### Search over biaxial strain in the (100) plane for a target volume per atom in ZrTiPb2O6 (Pmm2)

Goal: find the biaxial strain in the (100) plane at which the volume per atom of ZrTiPb2O6 (Pmm2) reaches 13.453 Å³, within 0.020 Å³. We run PBEsol calculations in GPAW. We can run the calculations only at -1, -0.5, 0, +0.5 and +1 %.

We start at +0.5 % and get 13.627 Å³. The current value is too high. Because stretching a crystal usually gives it more volume, the search continues with 0 % and gets 13.541 Å³.

A straight line through the last two runs reaches the target at about -0.51 %. The nearest available setting is -0.5 %, and it gives 13.460 Å³. This is within the tolerance, so the search stops here.